Searching over the pressure for a wanted mean nearest-neighbour distance of Ga6AgIr (P-6m2)

This search concerns Ga6AgIr (P-6m2). We want its mean nearest-neighbour distance to come to 2.5760 Å, within 0.0020 Å, by choosing the pressure. Each setting is calculated with PBEsol in GPAW 26.7.0. The runs are limited to 0, 2, 4 and 6 GPa.

We start at 0 GPa. The result is 2.5921 Å. The result so far is too high. We know that pressure usually brings the atoms closer together. So the next run uses 4 GPa. It gives 2.5630 Å.

The last two runs give a linear estimate of about 2.2 GPa. The nearest available setting is 2 GPa. There we get 2.5769 Å. The result agrees with 2.5760 Å within the tolerance. The search ends after three runs.